# TiMoCN (P3m1): density as controlled by strain along [1-100] under uniaxial stress

Using PBE in VASP 6.6.1, the strain along [1-100] under uniaxial stress was adjusted from run to run to bring the density of TiMoCN (P3m1) to 6.863 g/cm³, within 0.004 g/cm³. The available settings are limited to -1, -0.5, 0, +0.5 and +1 %.

Starting at 0 %, the value obtained is 6.841 g/cm³.

It is known that stretching a crystal usually lowers its density. As the value at this point was too low, −0.5 % was chosen next and returned 6.862 g/cm³.

The value is accepted, being within the tolerance, and the search ends.